Using PBE+D3(BJ) in VASP 6.6.1, we calculate the minimum direct gap of AlGaO3 (R-3) at several settings of the pressure, looking for the one that gives 4.09 eV within 0.03 eV. Before these calculations, the crystal structures had been relaxed with a different method, PBE. Runs are available at 0, 4, 8 and 12 GPa and at no other settings.

The first run, at 0 GPa, gives 3.89 eV. The value from the first run, made at the end of the range, is too low. The remaining settings all lie on one side, so 4 GPa comes next. It yields 4.08 eV. This result is close enough to the target, so the search stops after two runs.